The question is which strain along [100] under uniaxial stress brings the minimum direct gap of ZrO2 (P2_1/c) to 3.49 eV, within 0.01 eV. Calculations with LDA in CP2K answer it. Before these calculations, each structure was relaxed with PBEsol. The available settings are -1.2, 0, +1.2 and +2.4 %. No others can be run.

Run one is at 0 %. It gives 3.52 eV. The value exceeds the target. One run cannot show which way to go. A second run at -1.2 % gives 3.56 eV.

A straight line through the last two runs reaches the target near +0.9 %. The nearest available setting is +1.2 %. It gives 3.49 eV. This is close enough to 3.49 eV. The search is complete.

Run log, in order of execution:

```
strain (%)  minimum direct gap (eV)
0                              3.52
-1.2                           3.56
1.2                            3.49
```